The question is which strain along [0001] under uniaxial stress brings the maximum zone-centre phonon frequency without LO shift of CdSe (wurtzite) to 189.7 cm⁻¹, within 0.7 cm⁻¹. Calculations with PBEsol in Quantum ESPRESSO answer it. The available settings are -3, -1.5, 0, +1.5 and +3 %. No others can be run.

Starting at 0 % yields 186.8 cm⁻¹. The value is too low, and one run gives no direction. So the next run is at +3 %. It gives 179.1 cm⁻¹.

A straight line through the last two runs reaches the target near −1.1 %. The nearest available setting is −1.5 %. It gives 190.0 cm⁻¹. This meets the target of 189.7 cm⁻¹ within the tolerance. The search stops after three runs.

The table lists every run described above, in the order made.

\begin{tabular}{lr}
\hline
strain (\%) & max. phonon at Γ, no LO shift (cm⁻¹) \\
\hline
0 & 186.8 \\
3 & 179.1 \\
-1.5 & 190.0 \\
\hline
\end{tabular}